### Selection among films with (11-20) faces that contain tellurium by work function

Among 8 films with (11-20) faces that contain tellurium we look for a crystal whose work function is 4.334 eV to within 0.020 eV. Each candidate is calculated separately with PBE, using VASP. The table below gives the mean nearest-neighbour distance of every candidate, taken from earlier calculations.

```
candidate,crystal structure,film,mean nearest-neighbour distance (Å)
Pb2TeS(11-20),R-3m,6.7 Å,2.97
Ni2SbTe2(11-20),P6_3/mmc,3.9 Å,2.47
Na6SiTe(11-20),P-6m2,8.0 Å,3.02
MnCdTe2(11-20),P-3m1,6.4 Å,2.75
GaInTe2(11-20),R-3m,6.4 Å,2.85
MnFeTe2(11-20),P-3m1,4.1 Å,2.67
InPbTe2(11-20),R-3m,9.0 Å,3.01
Mn2TeS(11-20),R3m,8.3 Å,2.46
```

For films with (11-20) faces that contain tellurium, earlier results suggest that a larger mean nearest-neighbour distance usually comes with a smaller work function, so the choice follows that trend.

For GaInTe2(11-20), chosen first, the result is 4.384 eV.

Since the value exceeds the target, we turn to a crystal with a larger mean nearest-neighbour distance, Pb2TeS(11-20) (2.97 Å). Its result is 4.409 eV.

The result for Pb2TeS(11-20) departs from the expected trend and takes the value away from the target, so the mean nearest-neighbour distance cannot be all that matters. The search continues. Since the value exceeds the target, we turn to a crystal with a larger mean nearest-neighbour distance, InPbTe2(11-20) (3.01 Å). Its result is 4.327 eV.

With a result this close to 4.334 eV, this crystal is the one looked for, and the search is complete.